Here is how I searched 12 crystals of four elements for a band gap of 0.681 eV, within 0.100 eV. The runs used LDA in GPAW 26.7.0, one candidate at a time. The structures were relaxed with PBE before these calculations. Here are the candidates with their known mean atomic masses:

```
candidate          mean atomic mass (u)
GaBSbN3 (P3m1)                       41
AlIn2BO6 (R32)                       36
Al2In2AsP3 (R3m)                     56
Zn5Te2SeS2 (C222)                    73
Li6TaNbO16 (C2)                      24
Hf2RuWN4 (Pmmm)                      87
LaAlBi2O6 (R3)                       68
LiH2ClO (Cmcm)                       12
Sr2ZnMoO6 (Fm-3m)                    43
HfGaN2F (P-6m2)                      59
Zn3Hg5SeS7 (P3m1)                    94
BeGeAsP (R3m)                        47
```

Earlier results help here. For crystals of four elements, those with a higher mean atomic mass mostly show a smaller band gap. So the mean atomic mass guides the search.

I started with Zn3Hg5SeS7, which gave 0.000 eV. Too low. Next was Zn5Te2SeS2, with a lower mean atomic mass of 73 u. The result was 0.745 eV. That matches 0.681 eV within the tolerance. This is the one. It took two runs.